The question is which share of Tl replaced by Zn gives LaTl (CsCl type) a density of 7.404 g/cm³, to within 0.100 g/cm³, and it is answered by r2SCAN calculations in VASP 6.6.1. Here the available settings are 0, 33.3, 66.7 and 100 %, and results exist for no others.

The first run, at 100 %, gives 6.433 g/cm³. We started at one end of the available settings, and the value there is too low. Only the settings on the opposite side can help, so the next run uses 33.3 % and yields 8.179 g/cm³. A straight line through the last two runs reaches the target at about 63 %. The nearest available setting is 66.7 %, which gives 7.354 g/cm³. This meets the target of 7.404 g/cm³ within the tolerance, which ends the search.

The table below lists every run described above, in the order in which it was carried out.

```
share replaced (%)  density (g/cm³)
100                           6.433
33.3                          8.179
66.7                          7.354
```